Among 10 crystals of space group P-43m that contain antimony, which has a Debye temperature of 341.19 K, within 10.00 K? We calculate the Debye temperature for one candidate after another with PBEsol in the unnamed code.

Values of volume per atom for the candidates, known from earlier calculations, are given in the table.

```json
[
  {"candidate": "Ti4Co4SbAs3", "volume per atom (Å³)": 14.74},
  {"candidate": "Ga4SbAs3", "volume per atom (Å³)": 24.10},
  {"candidate": "La4Pt4Bi3Sb", "volume per atom (Å³)": 26.68},
  {"candidate": "Al4Sb3As", "volume per atom (Å³)": 27.50},
  {"candidate": "Lu3YNi4Sb4", "volume per atom (Å³)": 19.87},
  {"candidate": "In7Au4Sb", "volume per atom (Å³)": 23.68},
  {"candidate": "Zr3TiCo4Sb4", "volume per atom (Å³)": 17.79},
  {"candidate": "Ti4Co4Sb3As", "volume per atom (Å³)": 15.86},
  {"candidate": "Sc4PdPt3Sb4", "volume per atom (Å³)": 20.91},
  {"candidate": "Ga4Sb3As", "volume per atom (Å³)": 27.03}
]
```

Earlier results for crystals of space group P-43m that contain antimony show that those with a larger volume per atom mostly have a lower Debye temperature. This guides the choice of the next candidate. Start with La4Pt4Bi3Sb. The result is 203.00 K. This is too low, so a crystal with a smaller volume per atom is tried next: Lu3YNi4Sb4, whose volume per atom is 19.87 Å³. It gives 326.36 K. A linear estimate based on the last two runs points to a volume per atom of about 19.05 Å³. Zr3TiCo4Sb4, at 17.79 Å³, is the nearest remaining choice and gives 408.06 K. The search stops here after three runs. The rule and the data collected up to this point place the volume per atom of the wanted crystal between 17.79 Å³ and 19.87 Å³, and none of the remaining candidates falls in that range. Of all results, Lu3YNi4Sb4's value of 326.36 K came closest.